Goal: a maximum zone-centre phonon frequency without LO shift of 578 cm⁻¹, within 20 cm⁻¹. Candidates: 11 crystals of space group P3m1. Method: PBEsol in ABINIT 10.8.3, one candidate per run. Earlier calculations give the bulk modulus of each candidate. The table lists them.

| candidate | bulk modulus (GPa) |
|---|---|
| GaBSbP | 91.09 |
| Zn3CdSeS3 | 69.06 |
| GaBP2 | 111.34 |
| ScAlGaN3 | 229.34 |
| Zn3HgSe2S2 | 66.82 |
| In6SbP5 | 60.42 |
| Ga6SbP5 | 75.02 |
| YScInN3 | 184.32 |
| LiInTe2 | 24.39 |
| Al6SbP5 | 78.74 |
| GaInBP3 | 87.39 |

Earlier results for crystals of space group P3m1 help here. In these, the maximum zone-centre phonon frequency without LO shift is mostly higher when the bulk modulus is higher.

Start with ScAlGaN3. The result is 702 cm⁻¹.

This is too high, so we need a lower bulk modulus. YScInN3 has 184.32 GPa. Its result is 587 cm⁻¹.

This crystal fits. The search stops here.